## Dependence of the lattice parameter b of Co2CuAg3 (P2/m) on pressure

The pressure at which the lattice parameter b of Co2CuAg3 (P2/m) reaches 2.6392 Å, within 0.0010 Å, is sought by calculations with PBEsol in VASP. Runs are restricted to 0, 1.5, 3 and 4.5 GPa.

A first run is made at 1.5 GPa and gives 2.6465 Å. The value obtained so far is too high. Since pressure usually shortens the lattice parameters, 3 GPa was run next, and 2.6389 Å was obtained. The tolerance is met, and the search is concluded after two runs. For exactly 2.6392 Å, interpolation between the runs indicates a setting of about 2.94 GPa.